Finding a target net spin moment per atom among crystals of three elements

The task is to find a crystal with a net spin moment per atom of 0.202 μB, within 0.030 μB. There are 8 crystals of three elements to choose from. We calculate them one by one with optB88-vdW in VASP 6.6.1. The atomic positions and cells had been relaxed with PBE before these runs.

We already have the density of states near the Fermi level for all candidates from earlier calculations. They are listed below.

```
candidate                  DOS within 0.2 eV of the Fermi level (states/eV per atom)
Ta3Cr3Ga2 (Pmm2)                                                                0.89
FeNiH4 (Cmmm)                                                                   0.55
VPbO3 (cubic perovskite)                                                        0.39
CoNi2Pd (F-43m)                                                                 1.35
Co3AgW2 (R-3m)                                                                  1.60
CrPbO3 (cubic perovskite)                                                       0.60
ZnCo4Pb (P-6m2)                                                                 1.70
Co3Ni4Ag (P2/m)                                                                 1.33
```

For crystals of three elements, earlier results link density of states near the Fermi level and net spin moment per atom. Where the density of states near the Fermi level is higher, the net spin moment per atom is mostly larger too. This helps us pick candidates.

We begin with CoNi2Pd and obtain 0.838 μB. This lies above the target. So we move to a lower density of states near the Fermi level. VPbO3 has 0.39 states/eV per atom and gives 0.072 μB. The straight line through the last two results reaches the target at a density of states near the Fermi level of about 0.55 states/eV per atom, and FeNiH4 (0.55 states/eV per atom) is closest among those left. It gives 0.382 μB. This search finds no crystal. The results so far suggest a density of states near the Fermi level between 0.39 states/eV per atom and 0.55 states/eV per atom. The rule of the search suggests the same. But no candidate left to try lies in that range. Of all results, VPbO3 came closest, at 0.072 μB.